Effect of share of S replaced by Se on the formation energy of Na3BS3 (C2/c)

The share of S replaced by Se at which Na3BS3 (C2/c) attains a formation energy of -0.964 eV/atom, within 0.008 eV/atom, is sought through calculations with PET-OMat-S in UPET. The computed data cover only the settings 0, 33.3, 66.7, 83.3 and 100 %.

The search starts at 100 %, with -0.799 eV/atom. A value above the target at the outermost setting leaves settings on one side only. The next, 83.3 %, yields -0.826 eV/atom. Continuing in the same direction to 66.7 % gives -0.854 eV/atom. By a straight line through the two latest runs, the target lies at about 1 %, so 0 % is next, giving -0.966 eV/atom. The target of -0.964 eV/atom is thus met within the tolerance.